Using PBE in VASP, we look for the biaxial strain in the (001) plane at which the product of resistivity and mean free path of ZrN (rock salt) equals 6.683 ×10⁻¹⁶ Ω m² to within 0.010 ×10⁻¹⁶ Ω m². Keep in mind that calculations are available only at -3, -2, -1 and 0 %, so the answer has to be one of these settings.

We start at -3 % and obtain 6.463 ×10⁻¹⁶ Ω m². A value that is too low at an extreme setting leaves only one direction open. Accordingly, -1 % was examined next, and it gave 6.636 ×10⁻¹⁶ Ω m². The linear estimate through the last two runs is about -0.5 %. At 0 %, the nearest setting available, the result is 6.684 ×10⁻¹⁶ Ω m². That is close enough to the target of 6.683 ×10⁻¹⁶ Ω m², and the search ends after three runs.